## Matching a required maximum zone-centre phonon frequency without LO shift within crystals with the half-Heusler structure

The task is to find, among 10 crystals with the half-Heusler structure, one whose maximum zone-centre phonon frequency without LO shift is 357.37 cm⁻¹ within 5.00 cm⁻¹. The maximum zone-centre phonon frequency without LO shift comes from PBE calculations in Quantum ESPRESSO, run for one candidate at a time.

Here is the volume per atom of each candidate, taken from earlier calculations:

| candidate | volume per atom (Å³) |
|---|---|
| CoMoSi | 14.2 |
| ZrPtSn | 22.0 |
| LiMgAs | 19.9 |
| HfPtSi | 19.0 |
| HfPtSn | 21.7 |
| TiPtSi | 17.1 |
| NiRuSi | 14.0 |
| VCoSi | 13.3 |
| ZrPtSi | 19.2 |
| KCuO | 16.7 |

For crystals with the half-Heusler structure, earlier results link a larger volume per atom to a lower maximum zone-centre phonon frequency without LO shift in most cases. This is used to pick the next candidate.

1. The search begins with HfPtSi, which gives 250.56 cm⁻¹.
2. That is too low, so the next pick has a smaller volume per atom: VCoSi, with 13.3 Å³. It gives 358.42 cm⁻¹.

The value is acceptably close to 357.37 cm⁻¹, which makes this crystal the answer.